Among 10 crystals of space group P2_1/c, we look for a band gap of 1.5 eV, allowing 0.1 eV. Candidates are calculated one after another with PBEsol in the unnamed plane-wave code. The table below lists the volume per atom for every candidate, taken from earlier calculations.

```
candidate  volume per atom (Å³)
HfSnO4                    12.36
ZrHfO4                    12.59
Ca4GeN4                   15.12
SrMgO4                    11.87
HfSe2                     22.34
CoPdGe2                   14.16
ZrSe2                     22.69
TiSe2                     20.15
CO2                        7.42
GeTe2O6                   14.79
```

In earlier results for crystals of space group P2_1/c, candidates with a larger volume per atom were mostly those with a smaller band gap. This informs which one we try next. The first result, for GeTe2O6, is 3.7 eV. To bring the value down, the search moves to a larger volume per atom and takes TiSe2 (20.15 Å³), which gives 0.0 eV. The value is too low, and Ca4GeN4, having a smaller volume per atom of 15.12 Å³, is therefore examined. It gives 1.5 eV. The search ends here, since this crystal is the one that matches 1.5 eV.